The aim is to set the share of Te replaced by S so that PtTeSe (P3m1) reaches a density of 9.591 g/cm³, to within 0.050 g/cm³. Calculations with PBE+D3(BJ) in VASP 6.6.1 are used for this. Runs are only possible at 0, 25, 50, 75 and 100 %.

A first calculation at 0 % gives 10.211 g/cm³. Starting at an extreme setting gave a value that was too high. Only one direction is now open. The next run uses 25 % and returns 9.891 g/cm³. On a straight line through the last two results, the target lies at about 48 %. At 50 %, the nearest available setting, we get 9.589 g/cm³. This is within the tolerance, so the search ends.